Aim of this series: pick out, from 9 crystals that contain nitrogen, a crystal with a basal-plane product of resistivity and mean free path of 14.21 ×10⁻¹⁶ Ω m² within 0.40 ×10⁻¹⁶ Ω m², calculating one candidate at a time with r2SCAN in the unnamed code. The volume per atom of each candidate was already known from earlier calculations:

| candidate | volume per atom (Å³) |
|---|---|
| HfWN (P3m1) | 13.580 |
| ZrHf2C2N (P-3m1) | 12.419 |
| Zr2CN (R3m) | 15.803 |
| TaMo2C2N (P-3m1) | 10.560 |
| TaWMoN3 (R3) | 10.346 |
| ZrNb2CN2 (I4/mmm) | 11.436 |
| Hf2TiCN2 (P3m1) | 11.238 |
| Sc2N (I4_1/amd) | 15.970 |
| TiTaN (P4/nmm) | 12.591 |

The next candidate was chosen using earlier results for crystals that contain nitrogen, in which a larger volume per atom mostly came with a larger basal-plane product of resistivity and mean free path. The first crystal calculated was ZrHf2C2N, with a result of 13.53 ×10⁻¹⁶ Ω m². To bring the value up toward the target, a larger volume per atom was tried: TiTaN, at 12.591 Å³, which gave 14.07 ×10⁻¹⁶ Ω m². That matched the target of 14.21 ×10⁻¹⁶ Ω m² within the tolerance, and the search among crystals stopped here.